For TaMoS4 (P-6m2), we are looking for the biaxial strain in the (0001) plane that gives a density of 6.00 g/cm³ within 0.02 g/cm³. Each run is a PBE+D3(BJ) calculation in VASP. For now, the set of settings we can run is limited to -2, -1, 0, +1 and +2 %.

We started at -1 % and got 6.33 g/cm³. So far the result is too high. Since stretching a crystal usually lowers its density, we moved to +1 % next, and that gave 6.11 g/cm³.

A linear estimate from the last two runs points to about +2.0 %. The nearest available setting is +2 %, and it gives 6.01 g/cm³. We are now within the tolerance of the target, so no further runs are needed. In total the search took three runs.